**Finding a crystal with the right density among crystals of space group P-6m2**

Which of these 14 crystals of space group P-6m2 has a density of 3.298 g/cm³, give or take 0.200 g/cm³? We go through them one by one, computing the density with PBE in VASP 6.6.1. We already know the mean atomic mass of all the candidates:

\begin{tabular}{lr}
\hline
candidate & mean atomic mass (u) \\
\hline
K3LuN2 & 53.4 \\
Ti2SeS & 51.7 \\
Ga2SnSe & 84.3 \\
AlGaN & 36.9 \\
MgS3 & 30.1 \\
GaSb5 & 113.1 \\
MnB5 & 18.2 \\
DyBe2F2 & 43.7 \\
Sc2NF3 & 26.8 \\
Hf3Br & 153.8 \\
V2SiN2 & 31.6 \\
NbMoTe4 & 116.5 \\
MgZr2N & 55.2 \\
LiTaBe2N3 & 35.4 \\
\hline
\end{tabular}

What guides the choice is a trend in earlier results for crystals of space group P-6m2: where the mean atomic mass is higher, the density is mostly higher too.

We start with MgS3, and its density comes out as 2.350 g/cm³.

The value is too low. The next choice is therefore DyBe2F2, which has a higher mean atomic mass of 43.7 u, and its result is 3.111 g/cm³.

So this is the crystal we were looking for.